## A target density among crystals of three elements

Which of 11 crystals of three elements has a density of 3.2 g/cm³, within 0.2 g/cm³? We calculate the density for one candidate at a time with PBEsol in VASP 6.6.1.

The mean atomic mass of every candidate is known in advance. It is listed below.

```
candidate  structure  mean atomic mass (u)
PbTiO3          I4/m                  60.6
TiNi9Mo2         R3m                  64.0
In2Au3Sn        C2/m                 156.5
Cd6Te5Se        Cmmm                 116.0
Ni3RuGe4          Pm                  71.0
SrNi2O6        P-31m                  33.4
AlB3N4            Pm                  14.4
KAg2Cl3         Immm                  60.2
Ge4Sn3C          R3m                  82.3
Ti3NbO8         P2/m                  30.4
Al2SiO5         Pnnm                  20.3
```

For crystals of three elements, earlier results show that a higher mean atomic mass mostly goes with a higher density. This guides the choice.

Cd6Te5Se is tried first. Its density is 7.3 g/cm³. The value is too high. Next comes KAg2Cl3, whose mean atomic mass is lower, at 60.2 u. It gives 4.3 g/cm³. A linear estimate from the last two points gives a mean atomic mass of about 39.7 u. Of those left, SrNi2O6 comes nearest, with 33.4 u. It gives 4.6 g/cm³. With SrNi2O6, the value moved away from the target. So the mean atomic mass does not settle the result by itself. We keep searching. We need to come down, so we choose AlB3N4, whose mean atomic mass is lower, at 14.4 u. This gives 3.2 g/cm³. So this crystal is the one. The search took four runs.